For ZnO (P4_2/mnm), the question is which share of O replaced by Se gives a formation energy of −1.436 eV/atom, to within 0.040 eV/atom. It is answered with PBE calculations in VASP. Only the following settings can be calculated: 0, 25, 50, 75 and 100 %.

The search starts at 75 %, which gives −0.738 eV/atom. This is too high, and one run does not show which way to move, so a second run is made at 100 %. It gives −0.665 eV/atom. The last step went the wrong way, so the next run is at 25 %, on the other side. It gives −1.093 eV/atom. The direction is right, the step too small. A run further on, at 0 %, yields −1.414 eV/atom. This is within the tolerance, so the search ends.

The table below gives every run, in chronological order.

<table>
<tr><th>share replaced (%)</th><th>formation energy (eV/atom)</th></tr>
<tr><td>75</td><td>−0.738</td></tr>
<tr><td>100</td><td>−0.665</td></tr>
<tr><td>25</td><td>−1.093</td></tr>
<tr><td>0</td><td>−1.414</td></tr>
</table>